Question: which of 13 crystals of space group R3m has a mean nearest-neighbour distance of 1.99 Å, within 0.03 Å? The mean nearest-neighbour distance is calculated with PET-OMat-S+D3(BJ) in UPET 0.3.1, one candidate at a time.

The table gives the mean atomic mass, known for all candidates.

\begin{tabular}{lr}
\hline
candidate & mean atomic mass (u) \\
\hline
ScAlN2 & 25 \\
ScInN2 & 47 \\
ScGaN2 & 36 \\
InBiS3 & 84 \\
Al2Ga2InSb5 & 92 \\
Al4GaAs4P & 51 \\
InBi3Te3Se3 & 136 \\
BaSrTi2O6 & 42 \\
ScAsTeSe2 & 81 \\
Si3Ge6Sn5 & 80 \\
Ga7Sb3As4 & 82 \\
BiSbSe2S & 104 \\
InAgAsI & 106 \\
\hline
\end{tabular}

The choice rests on earlier results for crystals of space group R3m. In these, the mean atomic mass and the mean nearest-neighbour distance mostly rise together. Start with InBiS3. Result: 2.67 Å. Too high. Next comes a crystal with a lower mean atomic mass, ScAlN2 (25 u). Result: 1.95 Å. A straight line through the last two results puts the target at a mean atomic mass of about 28 u. Of the candidates left, ScGaN2 comes nearest, at 36 u. It gives 2.00 Å. This is the crystal that was sought.